A worked search: electron affinity across single layers

Among 10 single layers, we look for an electron affinity of 4.963 eV. Anything within 0.080 eV will do. The electron affinity comes from LDA calculations in VASP, done for one candidate after another. All structures had already been relaxed with PBE+D3(BJ). The calculations here used those structures.

Earlier calculations give the band gap of each candidate. They are listed below.

| candidate | band gap (eV) |
|---|---|
| ZrSnSe3S | 0.68 |
| GaS | 2.41 |
| AlAgCl4 | 3.00 |
| MoSe2 | 1.56 |
| GaTe | 1.43 |
| PtSnSe2S2 | 1.12 |
| NbS2Cl2 | 1.58 |
| ZrHfS4 | 0.97 |
| PbO | 2.59 |
| GaSe | 1.87 |

Among single layers, a larger band gap mostly goes with a smaller electron affinity. This guides our choice.

Our first calculation is for PbO. It gives 2.470 eV. To bring the value up, the next candidate has a smaller band gap: ZrSnSe3S (0.68 eV). The result is 5.496 eV. Draw a straight line through the last two results. It puts the target at a band gap of about 1.02 eV. Of the candidates left, ZrHfS4 comes nearest, at 0.97 eV. It gives 5.551 eV. This is a setback. ZrHfS4 took us away from the target, against the rule of thumb. The band gap alone does not decide the result. We go on. Since the value exceeds the target, the next candidate should have a larger band gap. This is MoSe2, at 1.56 eV, which yields 4.004 eV. A linear estimate from the last two results points to a band gap near 1.19 eV. The closest remaining candidate is PtSnSe2S2, with 1.12 eV. Its result is 5.011 eV. This crystal is the one we were looking for.